The biaxial strain in the (001) plane needed for a chosen mean nearest-neighbour distance in MgSn5O6 (P4mm)

The question is at which biaxial strain in the (001) plane the mean nearest-neighbour distance of MgSn5O6 (P4mm) reaches 2.186 Å, within 0.001 Å. We answer it with SevenNet-0+D3(BJ) calculations in SevenNet. Any run has to use one of -0.8, 0, +0.8 and +1.6 %. Settings in between are not available.

At 0 % the result is 2.177 Å. The value so far is too low. Since stretching a crystal usually moves its atoms apart, the next setting to try is +0.8 %, and it gives 2.186 Å. This is close enough to 2.186 Å, within the tolerance. The search ends after two runs.